Which of 13 crystals of space group Imma has a minimum direct gap of 3.695 eV, to within 0.200 eV? We calculate the minimum direct gap with GLLB-SC in GPAW, one candidate at a time. The atomic positions and cell shapes come from an earlier relaxation with PBEsol.

The following table gives the mean atomic mass of all candidates, known before the search begins.

```
candidate  mean atomic mass (u)
ZnAlGaO4                  32.30
SiO2                      20.03
HfSnS4                    70.91
MgZnSnO4                  38.91
ZnCdSnO4                  51.50
SrZrO3                    45.37
MgAlGaO4                  26.43
SrHfO3                    62.82
MgGa2O4                   32.54
Si2PbN4                   45.63
ZrSnS4                    56.36
CoSbO4                    40.78
Si2GeN4                   26.40
```

Among crystals of space group Imma, a higher mean atomic mass has mostly gone together with a smaller minimum direct gap in earlier results, and this guides our choice.

The first candidate is ZnAlGaO4, and its minimum direct gap comes out as 5.597 eV. This is too high, so we turn to a crystal with a higher mean atomic mass: CoSbO4, whose mean atomic mass is 40.78 u. It gives 2.842 eV. A straight line through the last two results puts the target at a mean atomic mass of about 38.15 u. Among the crystals left, MgZnSnO4 comes nearest, with 38.91 u, and it gives 3.761 eV. The search is finished, since this crystal comes close enough to 3.695 eV. It took three runs.